**Setting the maximum zone-centre phonon frequency without LO shift of BiFeO3 (R3c) by adjustment of the biaxial strain in the (0001) plane**

For BiFeO3 (R3c), the aim is a maximum zone-centre phonon frequency without LO shift of 693.2 cm⁻¹, within 2.0 cm⁻¹, and the quantity to be varied is the biaxial strain in the (0001) plane. The calculations were carried out at the PBEsol0 level in the unnamed code. Calculations are, however, available only at -3, -2, -1 and 0 %, so the answer must be drawn from these settings alone.

We begin at −2 %, which gives 720.6 cm⁻¹. The result lies above the target, but one run cannot indicate the direction to move. A second run at −3 % gives 734.8 cm⁻¹.

Taking the last two results to lie on a straight line gives an estimate of about −0.1 %, and the run is made at the nearest available setting, 0 %. It gives 692.8 cm⁻¹. This agrees with the target of 693.2 cm⁻¹ to within the tolerance, and the search ends after three runs.